This brief looks among 12 crystals of space group Cmcm for one with a transverse speed of sound of 1.175 km/s, with a tolerance of 0.100 km/s. Runs use PBEsol in VASP, one candidate at a time.

Earlier calculations give the mean nearest-neighbour distance of each candidate:

| candidate | mean nearest-neighbour distance (Å) |
|---|---|
| CsLiO | 2.14 |
| CrB | 1.95 |
| AlMoB | 2.15 |
| NiB | 1.94 |
| K2AuAs | 2.92 |
| K2AgP | 2.87 |
| CsKCl2 | 3.12 |
| K2AuP | 2.83 |
| K2AuBi | 3.13 |
| Sn | 2.82 |
| K2AuSb | 3.09 |
| AlWB | 2.16 |

Within crystals of space group Cmcm, earlier results link a larger mean nearest-neighbour distance to a lower transverse speed of sound in most cases. I let this steer the search.

Starting with K2AuAs, I obtain 1.478 km/s. Above the target, so the next candidate should have a larger mean nearest-neighbour distance. K2AuSb, at 3.09 Å, gives 1.321 km/s. Too high. I pick K2AuBi, with a larger mean nearest-neighbour distance of 3.13 Å, and get 1.138 km/s. It matches the target of 1.175 km/s, and I stop after three runs.